## Search for a target density of states near the Fermi level among films with (010) faces

The search seeks, among 13 films with (010) faces, one with a density of states near the Fermi level of 0.782 states/eV per atom to within 0.030 states/eV per atom, calculating each candidate in turn with PBEsol in GPAW. Earlier calculations provide the mean nearest-neighbour distance for every candidate, as shown below.

```json
[
  {"candidate": "Ca2AgGe(010)", "crystal structure": "Amm2", "film": "3.9 Å", "mean nearest-neighbour distance (Å)": 2.78},
  {"candidate": "ZrHf2WC4(010)", "crystal structure": "C2/m", "film": "4.8 Å", "mean nearest-neighbour distance (Å)": 2.15},
  {"candidate": "Hf2TaC3(010)", "crystal structure": "Immm", "film": "9.1 Å", "mean nearest-neighbour distance (Å)": 2.21},
  {"candidate": "TiTaAl2C4(010)", "crystal structure": "C2/m", "film": "4.6 Å", "mean nearest-neighbour distance (Å)": 2.10},
  {"candidate": "Nb2WMo3(010)", "crystal structure": "Cmm2", "film": "6.8 Å", "mean nearest-neighbour distance (Å)": 2.69},
  {"candidate": "TiTaAl6(010)", "crystal structure": "C2/m", "film": "3.8 Å", "mean nearest-neighbour distance (Å)": 2.66},
  {"candidate": "ZrHf2C3(010)", "crystal structure": "Immm", "film": "9.3 Å", "mean nearest-neighbour distance (Å)": 2.27},
  {"candidate": "PdPt5Ge3(010)", "crystal structure": "Amm2", "film": "17.6 Å", "mean nearest-neighbour distance (Å)": 2.49},
  {"candidate": "ScCu(010)", "crystal structure": "Cmcm", "film": "4.9 Å", "mean nearest-neighbour distance (Å)": 2.63},
  {"candidate": "W2MoSi5Ge(010)", "crystal structure": "Cm", "film": "4.6 Å", "mean nearest-neighbour distance (Å)": 2.51},
  {"candidate": "TaWSi3Ge(010)", "crystal structure": "Amm2", "film": "4.6 Å", "mean nearest-neighbour distance (Å)": 2.56},
  {"candidate": "PtGe2(010)", "crystal structure": "Pnnm", "film": "9.3 Å", "mean nearest-neighbour distance (Å)": 2.48},
  {"candidate": "TiAl2(010)", "crystal structure": "Cmmm", "film": "18.1 Å", "mean nearest-neighbour distance (Å)": 2.71}
]
```

Candidates are selected according to a trend among films with (010) faces: earlier results show that a larger mean nearest-neighbour distance mostly goes with a higher density of states near the Fermi level. The first candidate, TiTaAl6(010), gives a density of states near the Fermi level of 0.951 states/eV per atom. Too high, so the search turns to a smaller mean nearest-neighbour distance, choosing W2MoSi5Ge(010) (2.51 Å), which gives 0.539 states/eV per atom. A straight line through the last two results puts the target at a mean nearest-neighbour distance of about 2.60 Å. Of those left, ScCu(010) comes nearest (2.63 Å) and gives 1.141 states/eV per atom. The last two results, joined by a straight line, point to a mean nearest-neighbour distance near 2.56 Å. Among those left, TaWSi3Ge(010) at 2.56 Å is closest, and it gives 0.802 states/eV per atom. This crystal is therefore the one sought, and the search ends.